Which of 14 films with (001) faces has an ionisation energy of 4.926 eV, to within 0.100 eV? The ionisation energy is calculated for one candidate after another with LAK in VASP 6.6.1. The crystal structures used here had been relaxed beforehand with r2SCAN.

From earlier calculations, band gap is already known for each candidate:

```
candidate	crystal structure	film	band gap (eV)
Li4HN(001)	I4_1/a	4.9 Å	1.09
Al4GeO8(001)	C2/m	15.1 Å	2.94
TiO2(001)	C2/m	12.5 Å	3.12
BaSrTe2(001)	–	13 Å, Ba at the surface	2.06
HfO2(001)	P4_2/mnm	4.8 Å	2.85
ZrGeO4(001)	I4_1/a	10.5 Å	4.67
Pb3TeSe2(001)	Immm	13.2 Å	1.32
KSbS2(001)	C2/c	14.6 Å	1.67
SrTe(001)	–	13 Å, Sr at the surface	2.38
BaO2(001)	I4/mmm	16.9 Å	2.90
MgHf2O5(001)	Cmcm	10.4 Å	3.95
CaMoO4(001)	I4_1/a	11.3 Å	3.80
SnO2(001)	Fd-3m	4.5 Å	1.79
Ge2SnO6(001)	C2/c	5.3 Å	1.82
```

The choice of candidates draws on earlier results for films with (001) faces, in which those with a larger band gap mostly show a higher ionisation energy.

Starting with TiO2(001), the calculation gives 7.284 eV.

Since the result is too high, KSbS2(001) is chosen next for its smaller band gap of 1.67 eV, and it gives 4.872 eV.

Being within the tolerance, this crystal concludes the search.